**Finding the biaxial strain in the (0001) plane that gives Al2AsP (R3m) a chosen band gap**

To find the biaxial strain in the (0001) plane for which the band gap of Al2AsP (R3m) is 1.26 eV (within 0.02 eV), I ran a series of PBE calculations in VASP. Only -3, -2, -1 and 0 % can be used as settings.

At 0 %, the first calculation yields 1.35 eV. First run: an extreme setting, and the value is too high. There is nothing further out in that direction, so the search moves the other way. -2 % gives 1.15 eV. A straight line through the last two runs reaches the target at about -0.9 %. The nearest available setting is -1 %, which gives 1.26 eV. This falls within the tolerance, which ends the search after three runs.

I summarize every run from this section in the following table, in the order in which it was made.

| strain (%) | band gap (eV) |
|---|---|
| 0 | 1.35 |
| -2 | 1.15 |
| -1 | 1.26 |